Which share of Se replaced by P gives PtSe2 (sheet) a density of states near the Fermi level of 0.118 states/eV per atom, to within 0.010 states/eV per atom? Calculations with PBEsol in VASP 6.6.1 are used to find out. Consider only 0, 4.17, 7.14 and 12.5 %, since runs at any other setting are not possible here.

The first run, at 12.5 %, gives 0.251 states/eV per atom. The first value is too high, and it was obtained at an end of the range. Only one direction is left. Setting 4.17 % gives 0.119 states/eV per atom. Since this agrees with the target 0.118 states/eV per atom within the tolerance, the search stops here.